Calculations with rSCAN, run in VASP 6.6.1, are made one candidate at a time to find which of 10 crystals of space group R3m that contain antimony reaches a lattice parameter a of 4.418 Å, within 0.020 Å. For every candidate, the mean atomic mass is known in advance and given below.

| candidate | mean atomic mass (u) |
|---|---|
| AlBSbAs | 59 |
| AlSbAsN | 59 |
| B2SbAs | 55 |
| AlInSbN | 69 |
| Al3GaSb2As2 | 68 |
| Al3In2Sb4P | 83 |
| GaAlSb2 | 85 |
| Al2GaInSb4 | 91 |
| GaHgSbTe | 130 |
| BiSb | 165 |

Earlier results indicate that, for crystals of space group R3m that contain antimony, the lattice parameter a is mostly larger where the mean atomic mass is higher. The choice of candidates follows this pattern.

The first candidate is B2SbAs, and its lattice parameter a comes out as 3.558 Å.

The value falls short of the target, so the next choice is BiSb, whose mean atomic mass is higher at 165 u. Its result is 4.458 Å.

To bring the value down, the search moves to a lower mean atomic mass. With 130 u, GaHgSbTe is chosen, and it gives 4.460 Å.

The result for GaHgSbTe moved away from the target, against the rule of thumb, so the mean atomic mass does not account for everything. The search goes on. Since the value is too high, we turn to Al2GaInSb4, with a lower mean atomic mass of 91 u. The result is 4.430 Å.

With 4.430 Å, Al2GaInSb4 meets the target, after four runs in all.